Among 12 crystals that contain palladium, one with a maximum zone-centre phonon frequency without LO shift of 313 cm⁻¹ is sought. The tolerance is 5 cm⁻¹. Calculations run one by one with LAMMPS and EAM. The mean nearest-neighbour distance of every candidate is known from earlier calculations. It is listed below.

| candidate | mean nearest-neighbour distance (Å) |
|---|---|
| Co3Pd (Imm2) | 2.54 |
| Fe3Co10Pd (P3m1) | 2.50 |
| PdPt2 (P-3m1) | 2.74 |
| Co5Pd (P-3m1) | 2.51 |
| Co3Pd (R-3m) | 2.52 |
| FeNi3Pd2 (P4mm) | 2.55 |
| NiPd (NiAs type) | 2.64 |
| PdPt4 (R-3m) | 2.76 |
| CoCuPdPt (Pmmm) | 2.60 |
| Ni2Pd (P-6m2) | 2.55 |
| FeCo2Pd (Pmm2) | 2.55 |
| Fe4Ni2PdPt (Pmm2) | 2.56 |

Earlier results for crystals that contain palladium show a trend. Those with a larger mean nearest-neighbour distance mostly have a lower maximum zone-centre phonon frequency without LO shift. This guides the choice of candidate. The first candidate is Ni2Pd. Its maximum zone-centre phonon frequency without LO shift comes out as 282 cm⁻¹. A result that is too low calls for a smaller mean nearest-neighbour distance. The candidate Fe3Co10Pd has 2.50 Å. It yields 310 cm⁻¹. This crystal meets the target of 313 cm⁻¹. The search ends here.